**Looking among crystals that contain calcium for a given maximum zone-centre phonon frequency without LO shift**

Aim: find which of 12 crystals that contain calcium reaches a maximum zone-centre phonon frequency without LO shift of 397 cm⁻¹, give or take 60 cm⁻¹. Method PBEsol, program VASP 6.6.1, one crystal at a time. The candidates with their known mean atomic mass:

| candidate | structure | mean atomic mass (u) |
|---|---|---|
| CaSiAs2 | I-42d | 54.50 |
| NaCaAs | P4/nmm | 46.00 |
| Ca2AsCl | R-3m | 47.63 |
| Ca3BiAs | Pm-3m | 80.83 |
| CaLiHfNbO6 | F-43m | 41.44 |
| CaRh2Si2 | I4/mmm | 60.41 |
| CaNi2 | cubic Laves | 52.49 |
| Ca2HfSnO6 | Amm2 | 47.34 |
| CaMg2CdS4 | Cm | 41.17 |
| CaCN2 | R-3m | 20.03 |
| Ca2FeH6 | Fm-3m | 15.78 |
| CaSnPbCl6 | P312 | 64.30 |

Earlier results for crystals that contain calcium show that those with a higher mean atomic mass mostly have a lower maximum zone-centre phonon frequency without LO shift. I use this to choose the next candidate.

1. Run 1 is CaSnPbCl6, giving 234 cm⁻¹.
2. Below target, so I go to CaRh2Si2, with a lower mean atomic mass of 60.41 u, and get 423 cm⁻¹.

It matches 397 cm⁻¹ within the tolerance, so this is the crystal I wanted.